## Searching films with (11-20) faces for a chosen surface energy

So here's the problem: of 11 films with (11-20) faces, which one has a surface energy of 2.4 J/m², to within 0.1 J/m²? We'll compute the surface energy one candidate at a time, with PBEsol in GPAW.

From earlier calculations, we already know the mean nearest-neighbour distance of each candidate:

```
candidate	crystal structure	film	mean nearest-neighbour distance (Å)
VSiC2(11-20)	P3m1	4.7 Å	1.85
KZnP(11-20)	P6_3/mmc	4.0 Å	2.53
Tl3IBr2(11-20)	P-6m2	9.1 Å	3.12
GeSnSeS(11-20)	R3m	6.0 Å	2.48
HgZnTe2(11-20)	R3m	6.7 Å	2.64
Si2PbC3(11-20)	P3m1	6.6 Å	1.89
BeGeAs2(11-20)	R3m	7.6 Å	2.27
Ga2InSb3(11-20)	P3m1	4.4 Å	2.64
CdPbSeS(11-20)	R3m	8.1 Å	2.65
LuF3(11-20)	P-3m1	3.9 Å	2.14
CdSn2As2(11-20)	R-3m	4.0 Å	2.64
```

The choice is guided by earlier results for films with (11-20) faces, in which a larger mean nearest-neighbour distance mostly came with a lower surface energy.

We start with HgZnTe2(11-20), and its surface energy comes out at 0.2 J/m².

We're under the target, so the next candidate should have a smaller mean nearest-neighbour distance. VSiC2(11-20) has 1.85 Å, and it comes out at 2.4 J/m².

This result falls within the tolerance, which makes this crystal the one being looked for.